### Searching crystals of space group P3m1 for a chosen minimum direct gap

One by one, 10 crystals of space group P3m1 are calculated with rSCAN in Quantum ESPRESSO, with the goal of finding a minimum direct gap of 3.3 eV within 0.1 eV. Before these calculations, the crystal structures had been relaxed with PBE. The table below lists the mean atomic mass of each candidate, which is already known.

```
candidate  mean atomic mass (u)
ZnCdO2                       52
ScAlN2                       25
Zn2CdO3                      49
Zn2CdS3                      57
LiAuCl2                      69
LiCuCl2                      35
MgZn3O4                      36
SiC                          20
BaAlSiH                      48
MgZnO2                       30
```

Within crystals of space group P3m1, earlier results link a higher mean atomic mass to a smaller minimum direct gap in most cases, which offers a guide for the search. Starting with Zn2CdO3, we obtain a minimum direct gap of 0.4 eV. Being below the target, this result leads us to SiC, which has a lower mean atomic mass of 20 u. The calculation returns 3.3 eV. Since this result falls within the tolerance, this is the crystal that was sought, found after two runs.